The aim of this search is a Young's modulus of 311.15 GPa within 10.00 GPa among 11 crystals of space group Pm-3m that contain nitrogen. The Young's modulus of each candidate was calculated individually with r2SCAN in the unnamed code.

Each candidate's mean nearest-neighbour distance was already available from earlier calculations. I list them here.

```
candidate  mean nearest-neighbour distance (Å)
Zr3InN4                                 2.3122
Ca3SiN                                  2.5902
Ca3GeN                                  2.5942
YAl3N4                                  2.1795
Ti3InN4                                 2.1797
Hf3InN4                                 2.2900
Y3MgN                                   2.6419
ZrHf3N4                                 2.2704
Sc3InN4                                 2.2715
Sc3NbN4                                 2.2262
Nb4C3N                                  2.2322
```

To choose among the candidates, I relied on earlier results for crystals of space group Pm-3m that contain nitrogen: in these, the Young's modulus is mostly lower where the mean nearest-neighbour distance is larger.

For the first candidate, Ti3InN4, the calculation gives 373.65 GPa.

Since the result exceeds the target, the next candidate has a larger mean nearest-neighbour distance. I took ZrHf3N4 (2.2704 Å) and obtained 412.00 GPa.

This does not follow the rule of thumb: ZrHf3N4 lies further from the target. The mean nearest-neighbour distance alone therefore does not decide the result, and I continued. To bring the result down, I turned to Hf3InN4, which has a larger mean nearest-neighbour distance of 2.2900 Å. Its result is 314.27 GPa.

That is within the tolerance of the target, and I stopped the search at this crystal.